# Search among single layers that contain sulfur for a target electron affinity

Goal: find which of 12 single layers that contain sulfur has an electron affinity of 4.942 eV, within 0.060 eV. Candidates are calculated one at a time with r2SCAN in GPAW. The crystal structures were relaxed beforehand with PBEsol. Earlier calculations have already provided the band gap of every candidate:

<table>
<tr><th>candidate</th><th>band gap (eV)</th></tr>
<tr><td>ZrHf4TiS12</td><td>1.1</td></tr>
<tr><td>HgSbSe2S</td><td>1.1</td></tr>
<tr><td>PtSnS4</td><td>1.5</td></tr>
<tr><td>GeSeS</td><td>0.3</td></tr>
<tr><td>Zr2Hf2Se3S5</td><td>0.9</td></tr>
<tr><td>Ti2SeS3</td><td>0.7</td></tr>
<tr><td>Hf2SeS3</td><td>1.1</td></tr>
<tr><td>SnS</td><td>1.6</td></tr>
<tr><td>Zr2SeS3</td><td>1.1</td></tr>
<tr><td>Hf2Sn2Se5S3</td><td>1.2</td></tr>
<tr><td>ZnBi2S4</td><td>1.6</td></tr>
<tr><td>WMo2S6</td><td>1.8</td></tr>
</table>

Among single layers that contain sulfur, a larger band gap has mostly gone with a smaller electron affinity in earlier results, and the choice follows this. We start with GeSeS. Its electron affinity comes out as 5.805 eV. This is too high, so next is a crystal with a larger band gap: Ti2SeS3, with 0.7 eV. It gives 5.851 eV. Contrary to the rule of thumb, Ti2SeS3 moved the result away from the target. Band gap alone does not decide it, and we go on. Since the value is too high, we pick Hf2Sn2Se5S3, whose band gap is larger at 1.2 eV. The result is 5.101 eV. Above target. The next candidate, PtSnS4, has a larger band gap of 1.5 eV and gives 4.908 eV. This crystal fits the target within tolerance, so the search stops here.